At what share of Si replaced by Pb does Si3GeSn2 (P3m1) reach a density of states near the Fermi level of 0.229 states/eV per atom, within 0.008 states/eV per atom? To find out, I run calculations with PBEsol in GPAW. The setup allows runs at 0, 33.3, 66.7 and 100 %, with no settings in between or beyond these.

The run at 0 % comes out at 0.059 states/eV per atom. The value from the first run, taken at an end of the range, was too low. The settings left to try all lie on the same side of it. Of these, 33.3 % is next, with a result of 0.083 states/eV per atom. The last step went the right way but not far enough, so the next run is at 66.7 %. It gives 0.179 states/eV per atom. Still short of the target in the same direction. The run at 100 % gives 0.225 states/eV per atom. This meets the target of 0.229 states/eV per atom within the tolerance, which ends the search.